The question was at which biaxial strain in its plane the band gap of ZrPtSn2Se8 (single layer) reached 1.56 eV, within 0.01 eV. It was answered with PBE0@PBE calculations in GPAW. All crystals were taken in structures that had already been relaxed with PBEsol. Runs were available for 0, +0.75, +1.5 and +2.25 %, and only for these.

Starting at +2.25 %, the calculation returned 1.62 eV. The value from the first run was too high. That run had used an extreme setting, so all remaining settings lay on one side of it, and +1.5 % came next, giving 1.60 eV.

A straight line through the last two runs reached the target at about 0.00 %. The nearest available setting was 0 %, which gave 1.52 eV. A linear estimate from the last two runs put the target at about +0.75 %. The run was made at +0.75 %, the closest setting available, and gave 1.56 eV. This was within the tolerance, and the search ended after four runs.